**Pressure as a control on the volume per atom of Fe7Co4Ni3 (P4/mmm)**

I now ask what pressure brings the volume per atom of Fe7Co4Ni3 (P4/mmm) to 10.6 Å³, allowing a tolerance of 0.1 Å³. To find out, I carried out a series of PBEsol calculations in the unnamed plane-wave code. The available data are limited to the settings 0, 4, 8 and 16 GPa.

At 0 GPa, the starting point, the result is 11.0 Å³. The value so far is too high. Since pressure lowers the volume per atom, I move to 8 GPa, which gives 10.6 Å³. This meets the target of 10.6 Å³ within the tolerance, which concludes the search.